# Selection from crystals of space group I-4 by minimum direct gap

Which of 10 crystals of space group I-4 has a minimum direct gap of 3.5 eV within 0.1 eV? To answer this, the minimum direct gap was calculated candidate by candidate using PBE in VASP 6.6.1.

Earlier calculations give the following values of the mean nearest-neighbour distance for the candidates.

| candidate | mean nearest-neighbour distance (Å) |
|---|---|
| MgZnCd2Te4 | 2.75 |
| AlGaCu2S4 | 2.30 |
| AlIn4P5 | 2.48 |
| MgZnCd2Se4 | 2.55 |
| Al5AsN4 | 1.97 |
| KIn2AgSe4 | 2.71 |
| In2HgSe4 | 2.65 |
| Mg4ScNbO8 | 1.91 |
| MgZnCd2S4 | 2.43 |
| BPS4 | 1.96 |

Earlier results for crystals of space group I-4 show that those with a larger mean nearest-neighbour distance mostly have a smaller minimum direct gap. This trend guided the choice of candidates. For AlGaCu2S4, the first candidate, the calculated minimum direct gap is 1.1 eV. Since the value falls short of the target, Mg4ScNbO8 was taken next because of its smaller mean nearest-neighbour distance of 1.91 Å. The result is 3.5 eV. With this result within the tolerance, the search is complete. It required two runs.